Target: a density of states near the Fermi level of 0.29 states/eV per atom within 0.01 states/eV per atom for GeSeS (single layer). Variable: share of S replaced by Te. Calculations: PBE, the unnamed code. Restriction: the setting is limited to 0, 25, 50, 75 and 100 %.

Starting at 100 %: 0.48 states/eV per atom. Since the first run already sat at an end of the range and came out too high, every remaining candidate lies on one side of it. Next: 50 %. Result: 0.34 states/eV per atom.

A straight line through the last two runs reaches the target at about 32 %. The nearest available setting is 25 %, which gives 0.29 states/eV per atom. This is within the tolerance, and the search ends.